We have 12 films that contain rhodium and want one with a maximum atomic spin moment of 3.13 μB, give or take 0.10 μB. Each candidate gets its own PBE calculation in SIESTA.

From earlier calculations, the density of states near the Fermi level of each candidate is known. The values are as follows.

| candidate | crystal structure | film | DOS within 0.2 eV of the Fermi level (states/eV per atom) |
|---|---|---|---|
| Co4Rh(10-10) | – | 11 Å, Rh at the surface | 1.00 |
| PtRh(111) | – | 9 Å, Rh at the surface | 1.95 |
| CoRh(111) | – | 8 Å, Rh at the surface | 1.39 |
| Mg2Fe3Rh5(110) | – | 11 Å, Mg at the surface | 0.57 |
| In2Fe3Rh5(110) | – | 11 Å, In at the surface | 0.63 |
| Co2Rh(0001) | – | 12 Å, Rh at the surface | 1.10 |
| CuRh2(101) | I4/mcm | 7.3 Å | 1.60 |
| FeRh(110) | – | 11 Å, Fe at the surface | 0.80 |
| Fe2CoRh(001) | Cmcm | 6.2 Å | 0.71 |
| Al2CoRh(110) | P4/mmm | 8.3 Å | 0.57 |
| Zr2Fe3Rh5(110) | – | 11 Å, Zr at the surface | 0.99 |
| Ni2Rh3(100) | C2/m | 3.8 Å | 1.93 |

Among films that contain rhodium, a higher density of states near the Fermi level mostly goes with a smaller maximum atomic spin moment, according to earlier results. The search uses this to pick its next candidate. For CuRh2(101), the first candidate, the calculation returns 0.00 μB. Too low. We turn to Mg2Fe3Rh5(110), whose density of states near the Fermi level is lower at 0.57 states/eV per atom, and obtain 3.29 μB. A linear estimate places the target at a density of states near the Fermi level of about 0.62 states/eV per atom. The candidate nearest to that is In2Fe3Rh5(110), at 0.63 states/eV per atom, and it gives 3.29 μB. That is too high, so we pick a crystal with a higher density of states near the Fermi level: Fe2CoRh(001), with 0.71 states/eV per atom. It gives 3.09 μB. The result meets the target of 3.13 μB, so this crystal is the answer.